At which biaxial strain in its plane does Zn2BrN (single layer) have a mean nearest-neighbour distance of 2.1177 Å, within 0.0010 Å? To be answered by PBE calculations in VASP. Runs are available only at -2, -1, 0, +1 and +2 %.

Start at 0 %. Result: 2.1072 Å. +2 % was chosen next because stretching a crystal usually moves its atoms apart and the value so far is too low. It gives 2.1207 Å. Since the target falls between 0 % and +2 %, the next run is at +1 %. It gives 2.1139 Å. Between +1 % and +2 %, which are neighbours among the available settings, the result passes 2.1177 Å, but neither run is within tolerance. Best available: +2 %, 2.1207 Å. Estimated crossing by linear interpolation: about +1.6 %.